Which biaxial strain in the (0001) plane puts the density of Cd4HgSe5 (P3m1) at 5.71 g/cm³, within 0.01 g/cm³? Calculations with CHGNet 0.3.0 in the chgnet package settle it. Runs are only available at -1.2, 0, +1.2 and +2.4 %.

The first run, at 0 %, gives 5.76 g/cm³. The value is too high, and since stretching a crystal usually lowers its density, the next run uses +2.4 %. It gives 5.65 g/cm³. A straight line through the last two runs reaches the target at about +1.1 %. The nearest available setting is +1.2 %, which gives 5.71 g/cm³. That is within the tolerance, so the search stops here.